Among 11 crystals of three elements, one with a Young's modulus of 54.0 GPa within 10.0 GPa is the goal. We compute the Young's modulus candidate by candidate with PET-OMAD-S in UPET.

The table below collects the formation energy of every candidate, taken from earlier calculations.

| candidate | structure | formation energy (eV/atom) |
|---|---|---|
| TiPt3Si4 | Pm | -0.6731 |
| Ga3In4Sb7 | R3m | -0.0776 |
| Ta3AlC | Pm-3m | -0.2853 |
| Sc3AlN4 | Pm-3m | -1.8031 |
| Mg3Cu3Bi4 | P-43m | 0.1433 |
| In2IBr | Cm | -0.6299 |
| Hf3Ti2Si3 | P6_3/mcm | -0.8737 |
| In5Sb3As2 | I-4m2 | -0.1089 |
| NbVC2 | Fd-3m | -0.5323 |
| YSc5N6 | C2/m | -2.0344 |
| ZnCd3P8 | C222 | -0.1194 |

Earlier results for crystals of three elements show that those with a higher formation energy mostly have a lower Young's modulus, and this guides the choice of the next candidate.

We begin with Ta3AlC and obtain 158.7 GPa. Too high, so we pick a crystal with a higher formation energy. The choice is Mg3Cu3Bi4, at 0.1433 eV/atom, which gives 10.5 GPa. The linear estimate from the two latest results points to a formation energy near 0.0175 eV/atom. The closest remaining candidate is Ga3In4Sb7, at -0.0776 eV/atom, which yields 57.5 GPa. This crystal is the one the search looks for, so the search ends.